Finding the biaxial strain in the (100) plane that brings BaSrZr2O6 (Amm2) to a chosen band gap

To find where the band gap of BaSrZr2O6 (Amm2) comes to 3.28 eV, within 0.01 eV, we vary the biaxial strain in the (100) plane and calculate each setting with PBEsol in VASP 6.6.1. Each candidate setting must come from this list: -2, -1, 0, +1 and +2 %.

We start at 0 % and obtain 3.24 eV. The value falls short, but a single point gives no direction. A second run at +1 % yields 3.25 eV. The direction is right, the distance not yet. At +2 %, the value is 3.28 eV. That is within the tolerance, so the search stops here.